Which of these 11 crystals of space group Amm2 comes to a minimum direct gap of 0.57 eV, within 0.08 eV? Each is calculated in turn with PBE+D3(BJ) using CP2K. Below, the mean atomic mass is listed for each candidate. These values are already known.

```
candidate	mean atomic mass (u)
Cd2SeSO8	38.7
AlB2N3	15.1
SrCa3Zn2N4	39.5
Al3B3P2N4	19.3
Al4Sb3As	68.5
SrCa3Zn2As4	63.8
Al3B3As4P2	39.6
MgZn3Te4	91.4
Ga3InAs2P2	67.0
SrCa3Zn2P4	46.3
Zn5CdSe6	76.1
```

Among crystals of space group Amm2, a higher mean atomic mass has mostly gone with a smaller minimum direct gap in earlier results, and the search uses this.

For SrCa3Zn2As4, calculated first, the result is 0.22 eV. Too low. The next candidate should have a lower mean atomic mass, so we take SrCa3Zn2P4 (46.3 u). Its result is 0.28 eV. The result is below the target. We turn to Cd2SeSO8, whose mean atomic mass is lower at 38.7 u, and obtain 2.22 eV. A straight line through the last two results puts the target at a mean atomic mass of about 45.2 u. Of the remaining candidates, Al3B3As4P2 comes nearest, with 39.6 u, and it gives 0.59 eV. With a value this close to the target of 0.57 eV, this crystal is the answer, found after four runs.